## A search over the biaxial strain in the (001) plane for a desired mean nearest-neighbour distance in In2CdSe4 (P-42m)

Calculations with r2SCAN in VASP 6.6.1 are used to find the biaxial strain in the (001) plane at which the mean nearest-neighbour distance of In2CdSe4 (P-42m) matches 2.6234 Å, with a tolerance of 0.0005 Å. Runs were possible at -0.5, 0, +0.5 and +1 % only, and the discussion below is confined to these settings.

At 0 %, the initial calculation yields a value of 2.6192 Å. At +1 %, the calculation gives 2.6246 Å. This setting was selected because the preceding value was too low and because stretching a crystal usually moves its atoms apart.

The results at 0 % and +1 % lie on either side of the target. Accordingly, +0.5 % is calculated next, giving 2.6219 Å. It follows that none of the available settings satisfies the criterion. The target of 2.6234 Å lies between the values obtained at +0.5 % and +1 %, two neighbouring settings, but each deviates by more than the tolerance. The smaller deviation belongs to +1 %, at 2.6246 Å. By linear interpolation, the target would be reached at approximately +0.78 %.